### Search among point defects in crystals that contain aluminium for a specified value of the substitution energy

Which of 14 point defects in crystals that contain aluminium has a substitution energy of 2.29 eV, to within 0.20 eV, is determined by calculating one candidate after another with r2SCAN in the unnamed plane-wave code. The candidates are listed below together with their change in volume per atom, taken from earlier calculations.

```
candidate  crystal structure                      defect  change in volume (%)
AlInIr6               P4/mmm  Co-doped, cell of 32 atoms                  -0.4
AlSb             zinc blende  Pb-doped, cell of 54 atoms                   1.3
AlAs             zinc blende  Li-doped, cell of 32 atoms                   0.4
Ti3Al               P6_3/mmc   W-doped, cell of 24 atoms                  -0.7
Al                    I4/mmm  Pb-doped, cell of 36 atoms                   3.0
GaAlAs2                 P3m1  Sn-doped, cell of 48 atoms                   1.6
Zr2Al4C5                R-3m   N-doped, cell of 33 atoms                  -0.9
Al2Ru                 I4/mmm  Cd-doped, cell of 48 atoms                   1.0
AlNi               CsCl type  Mn-doped, cell of 32 atoms                   0.2
TaNb3Al12               P2/m  Ge-doped, cell of 32 atoms                   0.0
AlN              zinc blende  Zn-doped, cell of 54 atoms                   0.6
Al2O3                   C2/m  Ge-doped, cell of 60 atoms                   1.1
AlB2                  P6/mmm  Ga-doped, cell of 72 atoms                   2.5
AlCuS2                 I-42d  Pb-doped, cell of 32 atoms                   3.5
```

Candidates were chosen with reference to earlier results for point defects in crystals that contain aluminium, which show that a larger change in volume per atom mostly goes with a higher substitution energy. The first candidate is Ge-doped Al2O3, for which a substitution energy of 6.28 eV is obtained. Since the value is too high, the search moves to a smaller change in volume per atom. For N-doped Zr2Al4C5, with -0.9 %, -3.35 eV is obtained. A linear estimate from the two most recent results points to a change in volume per atom of about 0.3 %. The nearest remaining candidate is Mn-doped AlNi, with 0.2 %, for which 1.40 eV is obtained. Based on a straight line through the last two values, the target lies at a change in volume per atom of approximately 0.4 %. The closest candidate not yet calculated is Li-doped AlAs, at 0.4 %, and its result is 2.29 eV. As this value lies within the tolerance of the target, the search among the crystals was concluded with this candidate.